Here we have 15 crystals that contain molybdenum, and we look for one with a Sommerfeld coefficient of 0.964 mJ/(K²·mol of atoms), within 0.080 mJ/(K²·mol of atoms). The Sommerfeld coefficient is calculated for one candidate at a time with PBEsol+DMFT in w2dynamics. Keep in mind that the structures were first relaxed with PBEsol, and only then were the values calculated with another method. The calculations assume a paramagnet at 600 K. Here is the maximum instantaneous d-shell moment for each candidate, as found in earlier calculations:

```
candidate           max. instantaneous moment of a d shell (μB)
ZrWMoN3 (Imm2)                                            1.687
Ga6Mo (Fm-3m)                                             1.791
NbMo (CsCl type)                                          1.750
Al2Mo5 (R-3m)                                             1.765
Fe3Mo (Cu3Au type)                                        1.867
MoAs (NiAs type)                                          1.737
Zn6Mo (Fm-3m)                                             1.708
ZrCrMoN3 (Imm2)                                           2.006
WMo (CsCl type)                                           1.710
WMoSi2C4 (P3m1)                                           1.724
PtIrMo6 (Pm-3)                                            1.770
W3MoN4 (P3m1)                                             1.749
MoN (P6_3mc)                                              1.652
ZnMoO3 (R-3)                                              1.724
RuMo (Pmma)                                               1.780
```

Earlier results for crystals that contain molybdenum show that those with a larger maximum instantaneous d-shell moment mostly have a larger Sommerfeld coefficient. We use this to guide our choice.

The first candidate is PtIrMo6, which gives 3.050 mJ/(K²·mol of atoms). We are above the target, which points to a smaller maximum instantaneous d-shell moment. The next candidate is ZrWMoN3, with a maximum instantaneous d-shell moment of 1.687 μB, and it gives 1.166 mJ/(K²·mol of atoms). A linear estimate based on the last two results points to a maximum instantaneous d-shell moment of about 1.678 μB. We pick MoN, whose maximum instantaneous d-shell moment of 1.652 μB is nearest among the remaining crystals, and get 0.921 mJ/(K²·mol of atoms). So this is the crystal we were looking for, and the search stops here after three runs.